Calculations with LDA in Quantum ESPRESSO serve to find the biaxial strain in the (010) plane that brings the minimum direct gap of Al2InN3 (Cc) to 1.99 eV, to within 0.01 eV. Before these calculations, the geometries were relaxed with PBEsol. Calculations are available only at -1.5, -0.75, 0, +0.75 and +1.5 %, so the answer must be chosen from these settings.

The search begins at 0 % with a value of 2.05 eV. This is too high, and one run does not show which way to go, so a second run follows at +1.5 %. It gives 1.98 eV.

The target of 1.99 eV is thereby reached within the tolerance, after two runs in total. Interpolating between the calculated settings, 1.99 eV itself corresponds to roughly +1.286 %.